**Picking one of the crystals of two elements by its volume per atom**

Which of 11 crystals of two elements has a volume per atom of 9.6 Å³, within 0.8 Å³? To find out, I calculated the volume per atom for one candidate at a time. I used PBE+D3(BJ) in CP2K.

The mean atomic mass is already known for every candidate. It is listed in the table below.

```
candidate,mean atomic mass (u)
KBi2 (cubic Laves),152
LuTe (rock salt),151
AlN (P6_3/mmc),20
AgF2 (rutile),49
AlSb (zinc blende),74
SnO2 (C2/c),50
InAs (rock salt),95
InP (R-3m),73
GeTe2 (P3_221),109
BaCl2 (CdI2 type),69
LiGa (Fd-3m),38
```

The choice of candidate follows earlier results. For crystals of two elements, the mean atomic mass and the volume per atom mostly rise together. I started with SnO2. The calculation gives 15.5 Å³. This is too high. The next choice is AlN, which has a lower mean atomic mass of 20 u. Its result is 9.7 Å³. The target of 9.6 Å³ is met within the tolerance. The search over crystals took two runs.